We want to know at what biaxial strain in the (0001) plane the maximum atomic spin moment of Mn4S3O3 (R32) comes to 4.45 μB, give or take 0.01 μB. To find out, we run PBE in CP2K. The settings we are able to run are -1.5, 0, +1.5 and +3 %, and no others.

The first run, at 0 %, gives 4.35 μB. That is too low. One run does not tell us which way to go, so we make a second run at +3 %, which gives 4.52 μB.

From the last two runs, a linear estimate puts the target at roughly +1.8 %. We run at +1.5 %, as close as we can get, and obtain 4.45 μB. With 4.45 μB at +1.5 %, we are within tolerance, so the search ends here after three runs.